The aim is to find, among 12 crystals that contain nickel, one with a density of 7.304 g/cm³ (tolerance 0.300 g/cm³). Each candidate is calculated in turn with PBE in VASP 6.6.1.

The mean atomic mass is already known for all candidates:

| candidate | structure | mean atomic mass (u) |
|---|---|---|
| NiAu2Sn | F-43m | 143 |
| Fe2CoNi2Pt3 | Pmm2 | 109 |
| NiCu2Sn | F-43m | 76 |
| Ni2Cu3 | Immm | 62 |
| La2Ga4FeNi | Amm2 | 84 |
| NiSi | P2_13 | 43 |
| NiIr | Pmmm | 125 |
| ZrNiF6 | Fm-3m | 33 |
| NiRh3 | Cu3Au type | 92 |
| LaCoNiGe2 | P4/mmm | 80 |
| Fe2CoNi | Cm | 57 |
| InNi | WC type | 87 |

The choice is guided by earlier results for crystals that contain nickel: where the mean atomic mass is higher, the density is mostly higher. First up is NiIr: 16.156 g/cm³. Above the target, hence NiSi next, whose mean atomic mass of 43 u is lower. Result: 6.248 g/cm³. A linear estimate from the last two results points to a mean atomic mass near 52 u, so we take Fe2CoNi (57 u), the nearest remaining, and get 8.393 g/cm³. The search ends without a match. The results so far and the search rule put the wanted mean atomic mass between 43 u and 57 u, and no untried candidate falls in that range. The closest result was that of NiSi, at 6.248 g/cm³.